**Picking out a crystal of wanted mean nearest-neighbour distance from crystals of space group P321**

Target: a mean nearest-neighbour distance of 2.0736 Å, within 0.0300 Å, from a pool of 12 crystals of space group P321. Each run covers one candidate, using PET-MAD-S 1.6 in UPET. Each candidate's mean atomic mass is known beforehand and given below.

\begin{tabular}{lr}
\hline
candidate & mean atomic mass (u) \\
\hline
Li2GeF6 & 22 \\
Li2SnF6 & 27 \\
Zr3Hf3C4N2 & 74 \\
Li2SiF6 & 17 \\
TaNbC2 & 74 \\
NbAl10W & 46 \\
Na3Sc3Ag6As4P2 & 67 \\
TaNbCN & 75 \\
InF3 & 43 \\
Li2PbF6 & 37 \\
NaScAg2AsP & 65 \\
TaNbN2 & 75 \\
\hline
\end{tabular}

For crystals of space group P321, earlier results mostly pair a higher mean atomic mass with a larger mean nearest-neighbour distance. Candidates are picked with this in mind.

1. The first candidate is Zr3Hf3C4N2, with a mean nearest-neighbour distance of 2.3077 Å.
2. The value lies above the target. Next is NaScAg2AsP, whose mean atomic mass of 65 u is lower, and it gives 2.6845 Å.
3. The result of NaScAg2AsP moved away from the target, against the rule of thumb, so mean atomic mass is not all that counts. The search continues. With the result too high, we turn to Li2SnF6, which has a lower mean atomic mass (27 u). Result: 1.9610 Å.
4. The linear estimate from the last two results is a mean atomic mass of about 33 u. Li2PbF6, with 37 u, is nearest among those left and gives 2.0014 Å.
5. With the result too low, we turn to InF3, which has a higher mean atomic mass (43 u). Result: 2.0660 Å.

Here the search ends, since this is the crystal that was looked for.